## A search for a target density of states near the Fermi level of NiBi (NiAs type) by adjusting the share of Bi replaced by Sb

The aim is to find the share of Bi replaced by Sb at which the density of states near the Fermi level of NiBi (NiAs type) reaches 0.685 states/eV per atom, within 0.005 states/eV per atom. Calculations with PBE in SIESTA are used to answer this. The choice is limited to 0, 16.7, 50, 83.3 and 100 %, because runs were possible only at these settings.

Starting at 50 % gives a value of 0.662 states/eV per atom.

Too low so far, and with only one run the direction is not known. A second run at 0 % gives 0.700 states/eV per atom.

A straight line through the last two runs reaches the target at about 20 %. The nearest available setting is 16.7 %, which gives 0.686 states/eV per atom.

The result lies close enough to 0.685 states/eV per atom to count as a match, and the search stopped here.